**Search over biaxial strain in the (100) plane for a chosen mean nearest-neighbour distance of Ni3IrSi2Ge2 (Pm)**

Target: a mean nearest-neighbour distance of 2.366 Å for Ni3IrSi2Ge2 (Pm), within 0.001 Å. Calculations with PBE in SIESTA search over biaxial strain in the (100) plane. The search is limited to runs at 0, +1.5, +3 and +4.5 %.

The first run, at +4.5 %, gives 2.392 Å. Because stretching a crystal usually moves its atoms apart, a value that is too high points to +3 %. That setting gives 2.382 Å.

On a straight line through the last two points, the target lies at about +0.6 %. A run at the nearest setting, 0 %, gives 2.366 Å. That meets the target of 2.366 Å within tolerance. The search stops here, after three runs.